The question here is which of 12 crystals that contain silicon has a band gap of 7.72 eV, within 0.30 eV. The band gap is calculated one candidate at a time with HSEsol in VASP 6.6.1. Structural relaxation had been done separately, with r2SCAN, prior to the calculations reported here. Known values of the mean atomic mass for the candidates are collected in this table.

```
candidate  structure  mean atomic mass (u)
NaSr2SiBr       P4mm                    61
Si2Ge           P3m1                    43
Si5Ge          P-3m1                    36
Ca3SiO         Pm-3m                    33
SiO2          P3_221                    20
LiSiBO4          I-4                    16
SiGe3          P-4m2                    61
TiSi2GeO8       P3m1                    25
Si11Sn5           Pm                    56
Zr2SiN4       spinel                    38
ZrHf2SiO8       Cmmm                    50
LaNbSi2O8      I-4m2                    35
```

Since earlier results for crystals that contain silicon show that a higher mean atomic mass mostly goes with a smaller band gap, the mean atomic mass serves as a guide in this search.

1. A first calculation, for NaSr2SiBr, yields 0.00 eV.
2. Since the value is too low, the next candidate is TiSi2GeO8, with a lower mean atomic mass of 25 u. Its result is 6.14 eV.
3. Following a straight line through the last two results, the target should lie near a mean atomic mass of 16 u. The closest remaining candidate, LiSiBO4 at 16 u, gives 8.48 eV.
4. From a linear estimate through the last two results, the target lies near a mean atomic mass of 19 u. The closest remaining candidate is SiO2, at 20 u, which gives 7.69 eV.

It matches the target of 7.72 eV within the tolerance, and the search stops after four runs.